Using r2SCAN in GPAW, runs at several settings of biaxial strain in the (001) plane are made until the minimum direct gap of Si3Ge3N8 (Pm) lies within 0.02 eV of 3.98 eV. The setting must be one of -1.6, -0.8, 0, +0.8 and +1.6 %, as no other runs are possible.

The first run, at -1.6 %, gives 4.11 eV. At the outermost setting the value was already too high. The remaining settings therefore all lie on one side, and -0.8 % comes next, giving 4.07 eV. The straight line through the last two points meets the target near +1.00 %. Next, then, is +0.8 %, with 3.93 eV. From the last two runs, a linear estimate gives about +0.23 %. Of the settings available, 0 % is nearest: 4.01 eV. Conclusion: no setting meets the target. 0 % and +0.8 % are neighbours, and the target of 3.98 eV falls between their results without either coming within the tolerance. Closest is 0 % at 4.01 eV, and linear interpolation puts the target near +0.30 %.